**Search for a target Young's modulus among crystals of space group Pm**

Among 13 crystals of space group Pm, one with a Young's modulus of 141.60 GPa within 7.00 GPa is sought. Each candidate is calculated separately using MACE-MPA-0 in MACE 0.3.16. For each candidate, the formation energy is already known from earlier calculations and is shown in the table.

```
candidate     formation energy (eV/atom)
Co6Ni2Si3Ge                        -0.41
Ta3Nb3C5N                          -0.28
ZrTi2MoSi4                         -0.68
Zr2TiWSi4                          -0.65
Ni5PtSi4Ge2                        -0.36
Ni2Pd4Ge2Sn                        -0.45
Mg2GaIn2Hg                         -0.07
Si5SnN8                            -0.85
Nb3Pd4WSi4                         -0.60
Li4Mg2SiGeO8                       -2.52
Al2In2BiP3                         -0.17
Al3Ni2Cu                           -0.27
Ge6SnPb                             0.11
```

Among crystals of space group Pm, a higher formation energy has mostly gone together with a lower Young's modulus in earlier results, and the choice was made accordingly.

Co6Ni2Si3Ge is calculated first. Its Young's modulus is 236.08 GPa.

The value exceeds the target. Next is Ge6SnPb, whose formation energy is higher, at 0.11 eV/atom. The result is 60.98 GPa.

A straight line through the last two results puts the target at a formation energy of about -0.13 eV/atom. Of the candidates left, Al2In2BiP3 comes nearest, with -0.17 eV/atom, and it gives 52.14 GPa.

The rule of thumb fails for Al2In2BiP3, whose result is further from the target. So the formation energy is not the only relevant quantity. Because the result is too low, Ni5PtSi4Ge2 is calculated next, as its formation energy of -0.36 eV/atom is lower. It gives 155.06 GPa.

A straight line through the last two results puts the target at a formation energy of about -0.34 eV/atom. Of the crystals left, Ta3Nb3C5N comes nearest, at -0.28 eV/atom, and gives 211.54 GPa.

The value for Ta3Nb3C5N is further from the target than expected from its formation energy, which shows that formation energy is not all that counts. Since the value is too high, the next candidate should have a higher formation energy. Al3Ni2Cu (-0.27 eV/atom) is chosen and gives 138.61 GPa.

With this result the search is complete: this crystal is the one required.